A chosen ionisation energy sought among films with (100) faces

For 10 films with (100) faces, the aim was to find one with an ionisation energy of 4.1 eV, within 0.1 eV. The ionisation energy was obtained one candidate at a time, with PW91 in Quantum ESPRESSO 7.5. The calculations were done on structures that had previously been relaxed with PBEsol. For each candidate the band gap was known beforehand from earlier calculations, as shown in the following table.

| candidate | crystal structure | film | band gap (eV) |
|---|---|---|---|
| Zr5Ti5Se2O18(100) | – | 10 Å, Se at the surface | 2.133 |
| Bi2SeO2(100) | I4/mmm | 7.7 Å | 1.474 |
| Pb2SeS(100) | P4/nmm | 8.6 Å | 1.033 |
| RbC2N3(100) | Pbcm | 8.6 Å | 4.541 |
| Si2CN4(100) | Aea2 | 13.8 Å | 3.761 |
| Cs2NF(100) | – | 7 Å, Cs at the surface | 0.699 |
| Al5As3P2(100) | Imm2 | 7.9 Å | 1.269 |
| GeO2(100) | P4_32_12 | 10.0 Å | 3.120 |
| RbAuS(100) | Cmcm | 9.9 Å | 1.883 |
| ZrTiO4(100) | – | 10 Å, O at the surface | 2.412 |

The candidates were chosen with the help of earlier results for films with (100) faces, in which a larger band gap mostly goes together with a higher ionisation energy. A value of 6.9 eV was obtained for Zr5Ti5Se2O18(100), the first candidate. Too high a result was obtained, and the next candidate, Cs2NF(100), was picked for its smaller band gap of 0.699 eV. Its result is 4.1 eV. With this value the target of 4.1 eV is reached within the tolerance, and this crystal was taken as the answer after two runs.